Selection of crystals that contain nitrogen by maximum atomic spin moment

Among 8 crystals that contain nitrogen, one with a maximum atomic spin moment of 4.0 μB, within 0.1 μB, was sought. Candidates were calculated one after another with TPSS, using VASP.

Values of volume per atom from earlier calculations were available for all candidates and are given below.

<table>
<tr><th>candidate</th><th>volume per atom (Å³)</th></tr>
<tr><td>Mg2Mn2N (P4/mmm)</td><td>14.142</td></tr>
<tr><td>TiNbVN3 (Imm2)</td><td>9.886</td></tr>
<tr><td>TiNbCrN3 (Imm2)</td><td>9.879</td></tr>
<tr><td>Mn2Hg2N (Cmmm)</td><td>17.408</td></tr>
<tr><td>TiN (WC type)</td><td>9.828</td></tr>
<tr><td>TiTaCN (P-6m2)</td><td>10.801</td></tr>
<tr><td>HfMoN2F2 (P-4m2)</td><td>11.045</td></tr>
<tr><td>VN (zinc blende)</td><td>11.027</td></tr>
</table>

For crystals that contain nitrogen, earlier results indicated that the maximum atomic spin moment was mostly larger where the volume per atom was larger. This rule guided the search. The first candidate was HfMoN2F2, whose maximum atomic spin moment came out as 1.8 μB. To raise the value, Mg2Mn2N was calculated next, its volume per atom being 14.142 Å³ and thus larger. The result was 3.8 μB. The result was too low, so a crystal with a larger volume per atom was taken next: Mn2Hg2N, whose volume per atom is 17.408 Å³. It gave 4.0 μB. The search ended here, since this was the crystal that had been sought.